# Dependence of the density of RbScHf2O6 (Amm2) on pressure

At what pressure does RbScHf2O6 (Amm2) have a density of 6.960 g/cm³, within 0.020 g/cm³? Calculations with PBE in VASP 6.6.1 answer this. The data cover the settings 0, 2.5, 5 and 7.5 GPa and no others.

The first run, at 0 GPa, gives 6.831 g/cm³. Given that pressure raises the density, and that the present result is too low, the search continues with 5 GPa. The value there is 7.075 g/cm³. A straight line through the last two runs reaches the target at about 2.6 GPa. The nearest available setting is 2.5 GPa, which gives 6.957 g/cm³. Here the result is close enough to 6.960 g/cm³ to fall within the tolerance, which ends the search.